At which strain along [001] under uniaxial stress does the maximum zone-centre phonon frequency without LO shift of W2MoSi6 (C222) come to 410 cm⁻¹, within 1 cm⁻¹? This was determined from optB88-vdW calculations performed in CP2K. Runs are available at -1.5, -1, -0.5 and 0 % and at no other settings.

We began at -0.5 %, which yielded 407 cm⁻¹.

The value is too low, and one point alone does not indicate the direction of the trend. A second run at -1.5 % gave 418 cm⁻¹.

The last two results, joined by a straight line, point to about -0.77 %. A calculation at the nearest available setting, -1 %, gave 412 cm⁻¹.

No setting met the tolerance. The target of 410 cm⁻¹ lies between the results for -1 % and -0.5 %, which are neighbouring settings, but neither result is close enough. The nearer of the two is -1 %, with 412 cm⁻¹, and linear interpolation between them places the target at about -0.80 %.